A wanted bulk modulus among crystals that contain lutetium

Here 11 crystals that contain lutetium are searched for a bulk modulus of 192.14 GPa, within 6.00 GPa. PBEsol runs in VASP take them one after another.

For each candidate, earlier calculations have already given the volume per atom:

| candidate | structure | volume per atom (Å³) |
|---|---|---|
| LuCd | CsCl type | 23.56 |
| CsLuCl4 | R-3m | 29.44 |
| KLuTe2 | R-3m | 33.26 |
| LuYSi2O7 | C2 | 12.62 |
| LuTa2AlO8 | Immm | 11.54 |
| NaLiLu2O4 | I-4m2 | 11.95 |
| Lu3InN4 | P4/mmm | 12.89 |
| LuYPt2Sb2 | P-4m2 | 22.79 |
| LuZn | CsCl type | 20.26 |
| Lu2MgGa | Heusler | 21.86 |
| LuGa2InO6 | P-3m1 | 11.64 |

For crystals that contain lutetium, a larger volume per atom has mostly come with a lower bulk modulus in earlier results, and the choice uses this. Starting with LuTa2AlO8 gives 198.71 GPa. Too high. A crystal with a larger volume per atom comes next: LuYSi2O7, at 12.62 Å³. It gives 150.74 GPa. Too low. A crystal with a smaller volume per atom comes next: LuGa2InO6, at 11.64 Å³. It gives 186.57 GPa. This is the crystal that was looked for.